We want the pressure that brings the lattice parameter c of Al2SbP (R3m) to 20.00 Å, to within 0.03 Å. Calculations with PBE+D3(BJ) in CP2K 2026.2 are used to find it. The available settings are 0, 2, 4 and 8 GPa. Calculations at any other setting cannot be requested.

We start at 0 GPa and obtain 20.18 Å. So far the result is too high, and pressure usually shortens the lattice parameters. The search therefore moves to 4 GPa, on the side that corrects this, and obtains 19.83 Å. A straight line through the last two runs reaches the target at about 2.1 GPa. The nearest setting available is 2 GPa, which gives 20.00 Å. This meets the target within the tolerance, and the search is complete after three runs.